Volume per atom across crystals that contain iridium: looking for a match to the target

Among 10 crystals that contain iridium, the task is to find one with a volume per atom of 12.8 Å³, within 0.3 Å³. Candidates were run with MACE-MPA-0 in MACE 0.3.16, one by one. Below are the candidates with their mean atomic mass, a property known in advance.

```
candidate	structure	mean atomic mass (u)
BaIrGe	P4/nmm	134.06
CoIrSi2	Pmc2_1	76.83
Pd2PtIrGe2	P4/nmm	124.23
Pt3Ir	P4/mmm	194.37
Ca2IrO4	Cmce	48.05
NbIr2WO8	Pmmm	65.76
RhIrO4	Cmmm	59.85
CuPdIr4	P4/mmm	156.47
PdIrSiGe	Pm	99.84
NaYAg5Ir5	Cmm2	134.36
```

For crystals that contain iridium, previous calculations suggest a simple rule: where the mean atomic mass is higher, the volume per atom is mostly larger. The next candidate is picked accordingly.

1. The first candidate is NaYAg5Ir5, whose volume per atom comes out at 19.3 Å³.
2. The result lies above the target. We therefore moved to a lower mean atomic mass and tried CoIrSi2 (76.83 u), which gives 13.0 Å³.

So this is the crystal we were after, and no further candidates need checking.